Adjustment of the biaxial strain in the (001) plane to reach a chosen volume per atom for AlGa5P2N4 (Cm)

Target: a volume per atom of 13.81 Å³ for AlGa5P2N4 (Cm), within 0.03 Å³. The setting varied is biaxial strain in the (001) plane, and each run is carried out with MS2 in VASP. Only the settings -2, -1, 0, +1 and +2 % are available for runs in this workflow.

A first calculation at +2 % returns 14.00 Å³. Because stretching a crystal usually gives it more volume and the current value is too high, the workflow selects +1 % as the next setting. It returns 13.82 Å³. That is within the tolerance of the target value, and no further runs are needed.